The goal is an electron affinity of 3.016 eV for SiC (zinc blende), within 0.040 eV. We vary the thickness of a hydrogen-capped film with (110) faces and calculate with HSE06@PBE in GPAW. We used structures relaxed with PBE. Calculations are available only at 6.2, 10.8, 15.5 and 20.1 Å.

The search begins at 10.8 Å, with a result of 2.916 eV. The result is too low. To find the direction, we run at 20.1 Å and obtain 3.173 eV. The results at 10.8 Å and 20.1 Å lie on either side of the target. A run at 15.5 Å gives 3.034 eV. This is within the tolerance of the target, so the search stops.